Target: a mean nearest-neighbour distance of 2.1342 Å for Ba2SrTi3O9 (Cmmm), within 0.0006 Å, reached by adjusting the strain along [001] under uniaxial stress. Each run is a rigid-ion Morse calculation in LAMMPS. Calculations are possible at -2.25, -1.5, -0.75 and 0 % and at no other setting.

At −1.5 %, the first result is 2.1392 Å. The value so far is too high. Since stretching a crystal usually moves its atoms apart, −2.25 % was run next. It gave 2.1341 Å. The target of 2.1342 Å is met within the tolerance. The search is complete after two runs.